**Screening crystals that contain oxygen by elastic constant C12**

We search 13 crystals that contain oxygen for an elastic constant C12 of 215.9 GPa within 5.0 GPa, calculating each candidate separately with PET-OMAD-S+D3(BJ) in UPET 0.3.1. Earlier calculations supply these values of the volume per atom for the candidates:

```
candidate         structure  volume per atom (Å³)
AlInO3                  R3m                  10.8
NaTaO3               P4/mbm                  11.7
ZrO2               P4_2/nmc                  10.9
CaTiO3     cubic perovskite                  11.1
BaTiO3     cubic perovskite                  12.3
ZnO                wurtzite                  11.6
LiTaO3               P4/mbm                  11.1
Na2O                  Pn-3m                  20.1
HfO2               P4_2/nmc                  10.7
SrSnO3     cubic perovskite                  13.1
Au2O                  Pn-3m                  16.7
Li2BiSbO6                R3                  11.4
GaBiTeO6               P312                  12.9
```

This trend holds for crystals that contain oxygen in earlier results: as the volume per atom gets larger, the elastic constant C12 mostly gets lower. It guides which candidate comes next.

For LiTaO3, the first candidate, the calculation yields 126.0 GPa.

That is too low, so the next candidate has a smaller volume per atom: HfO2, at 10.7 Å³. It gives 226.9 GPa.

Since the value is too high, we move to a larger volume per atom and calculate ZrO2 (10.9 Å³), which yields 212.6 GPa.

The result falls within the tolerance of the target, so this crystal is the one sought, found after three runs.